Ta2AsP (Imm2): reaching a target density by varying the strain along [010] under uniaxial stress

The density of Ta2AsP (Imm2) depends on the strain along [010] under uniaxial stress. Which strain along [010] under uniaxial stress gives 11.46 g/cm³, within 0.01 g/cm³? PBE calculations in the unnamed plane-wave code are used to find out. Runs are available only at 0, +1.5, +3 and +4.5 %.

At 0 %, the first run gives 11.61 g/cm³. The value is too high, and stretching a crystal usually lowers its density. So +1.5 % comes next. It gives 11.56 g/cm³. A straight line through the last two runs reaches the target at about +4.5 %. The nearest setting available is +4.5 %. It gives 11.46 g/cm³. That is close enough to 11.46 g/cm³. Search done after three runs.